The task: find one of 14 crystals that contain germanium whose minimum direct gap is 3.1 eV, within 0.1 eV. We calculate candidates one by one with PBE+rVV10L in VASP. We take the structures as relaxed with PBEsol.

The table gives the known mean atomic mass of each candidate.

\begin{tabular}{lr}
\hline
candidate & mean atomic mass (u) \\
\hline
Hf3Ge3N8 (Pm) & 61.8 \\
Si5GeC6 (P3m1) & 23.8 \\
ZnCu2GeS4 (I-42m) & 49.2 \\
Cd2SiGeO6 (R-3) & 42.2 \\
Si3Ge3N8 (Pm) & 29.6 \\
Cd2GeSnO6 (R3) & 51.2 \\
Ge2N2O (Cmc2\_1) & 37.9 \\
Ti3GeO8 (P-4m2) & 28.7 \\
Si2Ge (C2/m) & 42.9 \\
MgGeO3 (R-3) & 29.0 \\
SiGe9 (Imm2) & 68.2 \\
Hf3GeO8 (P-4m2) & 61.3 \\
Cd2WGeO6 (R3) & 57.7 \\
GeO2 (Pbcn) & 34.9 \\
\hline
\end{tabular}

Among crystals that contain germanium, a higher mean atomic mass mostly goes with a smaller minimum direct gap, as earlier results show. This guides our next pick.

The search begins with Cd2WGeO6, at a minimum direct gap of 1.6 eV. Too low. Ge2N2O has a lower mean atomic mass, 37.9 u. Its result is 2.8 eV. Fit a straight line to the last two results. The target sits at a mean atomic mass of about 32.9 u. GeO2, with 34.9 u, is the best match left and yields 1.9 eV. Here the guide does not hold. GeO2 moves away from the target, so the mean atomic mass is not the whole story. We go on. We need a higher value, so we move to a lower mean atomic mass. Si5GeC6 has 23.8 u and gives 3.1 eV. That matches the target of 3.1 eV, and we stop here after four runs.